We ask at which biaxial strain in the (001) plane the band gap of Pb5Te4S (I4/mmm) reaches 0.190 eV, within 0.010 eV. PBEsol calculations in Quantum ESPRESSO answer this. Calculations are available only at -1, 0, +1 and +2 %.

At 0 %, the result is 0.273 eV. This exceeds the target. A single run gives no direction. At +1 %, the result is 0.341 eV. A straight line through the last two points meets the target near -1.2 %. We take -1 %, the nearest setting, which gives 0.192 eV. The result lies within the tolerance. The search ends after three runs.